# Memo: biaxial strain in the (001) plane needed to reach a target density for Ba2NbFeO6 (P4/mmm)

Question: at which biaxial strain in the (001) plane does the density of Ba2NbFeO6 (P4/mmm) reach 6.348 g/cm³, within 0.020 g/cm³? Calculations with CHGNet 0.3.0 in the chgnet package are used to answer it. Only the following settings can be checked: -3, -1.5, 0, +1.5 and +3 %.

First, at +1.5 %: 6.059 g/cm³. So far the value is too low, and stretching a crystal usually lowers its density. On that basis 0 % is next. Outcome: 6.153 g/cm³. A straight line through the last two runs reaches the target at about -3.1 %. The nearest available setting is -3 %, which gives 6.347 g/cm³. The result meets the target (6.348 g/cm³) within tolerance. Search complete.